**Biaxial strain in the (001) plane as a handle on the volume per atom of GaAl3N4 (P-43m)**

We look for the biaxial strain in the (001) plane that gives GaAl3N4 (P-43m) a volume per atom of 10.755 Å³, within 0.020 Å³, using r2SCAN calculations in VASP. For this exercise, the available settings are limited to -2, -1, 0, +1 and +2 %.

The search begins at 0 %, which gives 10.655 Å³.

So far the result is too low, and it is known that stretching a crystal usually gives it more volume. The search therefore continues with +2 % and obtains 10.844 Å³.

Next, a linear estimate from the last two runs gives about +1.1 %, so the run is made at +1 %. It gives 10.753 Å³.

The target of 10.755 Å³ is now met within the tolerance, and the search is complete.